The aim is to locate the biaxial strain in the (001) plane for which the volume per atom of Ge3SnSe4 (C2/m) comes to 22.475 Å³ within 0.030 Å³, using PBEsol in GPAW. Keep in mind that the available settings are limited to -1, -0.5, 0, +0.5 and +1 %.

The first run, at −1 %, gives 22.313 Å³.
Because stretching a crystal usually gives it more volume, a result that is too low points toward 0 %. Running that setting gives 22.618 Å³.
Following a linear estimate based on the last two runs, the target lies near −0.47 %. The nearest available choice, −0.5 %, gives 22.465 Å³.
That meets the target within the tolerance, so we can stop here.

To keep track of everything, I have put all the runs in one table, in the order they were done.

<table>
<tr><th>strain (%)</th><th>volume per atom (Å³)</th></tr>
<tr><td>−1</td><td>22.313</td></tr>
<tr><td>0</td><td>22.618</td></tr>
<tr><td>−0.5</td><td>22.465</td></tr>
</table>